Among 8 crystals that contain titanium, we search for one with a shear modulus of 49 GPa, within 3 GPa, calculating each candidate in turn with PET-MAD-S 1.6 in UPET.

From earlier calculations, the volume per atom of each candidate is known. The values are as follows.

```json
[
  {"candidate": "TiWMo2Ge8", "structure": "Pm", "volume per atom (Å³)": 15.80},
  {"candidate": "Ti3Ru2W", "structure": "P4/mmm", "volume per atom (Å³)": 15.01},
  {"candidate": "TiWPC", "structure": "P-6m2", "volume per atom (Å³)": 12.41},
  {"candidate": "Ti3Pd2", "structure": "I4/mmm", "volume per atom (Å³)": 16.03},
  {"candidate": "TiTaAl2", "structure": "Amm2", "volume per atom (Å³)": 16.30},
  {"candidate": "TiTaSi2", "structure": "Pmm2", "volume per atom (Å³)": 15.23},
  {"candidate": "TiMo3N2", "structure": "Imm2", "volume per atom (Å³)": 11.89},
  {"candidate": "TiTaSi3Ge", "structure": "C2", "volume per atom (Å³)": 14.52}
]
```

Earlier data on crystals that contain titanium suggest that the volume per atom and the shear modulus move apart: a larger volume per atom mostly comes with a lower shear modulus. The choice of candidates follows this. Ti3Ru2W goes first, with a shear modulus of 79 GPa. Too high. We turn to TiTaAl2, whose volume per atom is larger at 16.30 Å³, and obtain 45 GPa. On a straight line, the target sits at a volume per atom around 16.15 Å³. We pick Ti3Pd2, whose volume per atom of 16.03 Å³ comes closest, and obtain 50 GPa. The result meets the target of 49 GPa, so this crystal is the answer.